# Screening crystals of space group R3m for a target band gap

Target band gap 2.505 eV, tolerance 0.100 eV, among 12 crystals of space group R3m. Calculations one candidate at a time, r2SCAN+D3(BJ)-ATM in the unnamed plane-wave code. Earlier calculations give the following formation energy for the candidates.

```
candidate    formation energy (eV/atom)
K4CdAsP                          -0.510
Al2GaIn2Sb5                      -0.201
Ga2O3                            -2.032
GaIn4P5                          -0.372
Al2GaIn2P5                       -0.509
Al2GaIn2As5                      -0.453
Cd5Te4Se                         -0.565
GaSbTeSe2                        -0.313
Al2GaIn2N5                       -0.732
RbBrO3                           -0.768
KNbO3                            -2.809
ZnAlPS                           -0.890
```

Guide for the search: in crystals of space group R3m, earlier results pair a higher formation energy mostly with a smaller band gap.

1. Starting with K4CdAsP, the band gap comes out as 1.106 eV.
2. Being below the target, this result points to a crystal with a lower formation energy. ZnAlPS, whose formation energy is -0.890 eV/atom, gives 2.544 eV.

That matches the target within tolerance. The search ends with this crystal.